This section looks for a volume per atom of 11.1 Å³, to within 0.6 Å³, among 15 crystals of four elements. The volume per atom of each candidate is computed separately with PET-OMat-S in UPET. The known mean atomic mass of the candidates is as follows.

```
candidate    structure  mean atomic mass (u)
K2ZrMoO6        P4/mmm                    36
GdZnHgPt         F-43m                   155
GaIn4As2P3         R3m                    77
TiNiCuW           P4mm                    88
Al2Ga3As3P2       Imm2                    55
MgCd4SeS4          R3m                    68
Zn2CuSnO4         C2/m                    47
Li2ScVRh4         R-3m                    65
Li2V3MnO8          R3m                    25
Zn3HgTe3Se         R3m                   107
HfTiCd2O6           R3                    55
CoNi2RuSi8      P4/mmm                    42
Sc2Ni2I3N3       P-6m2                    63
MnPdBiSb          P3m1                   123
CaZr2PbO6       P4/mmm                    53
```

Since earlier results for crystals of four elements mostly pair a higher mean atomic mass with a larger volume per atom, the candidates are chosen accordingly. The search begins with CoNi2RuSi8. Its volume per atom is 13.7 Å³. Being above the target, this calls for a lower mean atomic mass. Li2V3MnO8, at 25 u, gives 10.8 Å³. Li2V3MnO8 meets the target with 10.8 Å³, after two runs.